The question was which of these 13 crystals of space group Pm reaches a longitudinal speed of sound of 3.87 km/s, give or take 0.20 km/s. I worked through them one by one with PET-OMAD-S in UPET. These are the candidates, each with its known mean atomic mass:

| candidate | mean atomic mass (u) |
|---|---|
| ScRh6Te2C2 | 86 |
| Cd6Te3Se2S | 104 |
| AlIn5Sb4As2 | 103 |
| ZrTa3Si4 | 93 |
| Zr7HfC2N6 | 58 |
| Sc4AlGa3N8 | 33 |
| Sc4Al3GaN8 | 28 |
| Al3Ga2B3N8 | 23 |
| Ta2WCN2 | 98 |
| Cu4Bi3SbS8 | 79 |
| NbZn2BiN4 | 61 |
| Zr3HfSi4 | 71 |
| SrCa3Br2N2 | 49 |

Earlier results for crystals of space group Pm show that those with a higher mean atomic mass mostly have a lower longitudinal speed of sound, so I used that to guide my choice.

I began with ZrTa3Si4 and found a longitudinal speed of sound of 5.45 km/s. Too high. Next I took Cd6Te3Se2S, whose mean atomic mass is higher (104 u), and got 3.37 km/s. A straight line through the last two results puts the target at a mean atomic mass of about 101 u. Of the crystals left, AlIn5Sb4As2 comes nearest (103 u), and it gave 3.72 km/s. So this is the crystal I was looking for, and I stopped after three runs.